The task is to find the biaxial strain in the (001) plane at which the minimum direct gap of Al4GaInAs6 (C222) reaches 1.00 eV, within 0.01 eV. This is determined by calculations with PBEsol in GPAW. Calculations are available only at the following settings: -1.2, 0, +1.2 and +2.4 %.

The search starts at 0 %, with a result of 1.14 eV. The result exceeds the target. A second run at +2.4 %, needed to establish the direction, yields 0.86 eV. A straight line through the last two runs reaches the target at about +1.2 %. The nearest available setting is +1.2 %, which gives 1.01 eV. This is within the tolerance, and the search ends.

A complete list of the runs, in order of execution, follows.

```
strain (%)  minimum direct gap (eV)
0                              1.14
2.4                            0.86
1.2                            1.01
```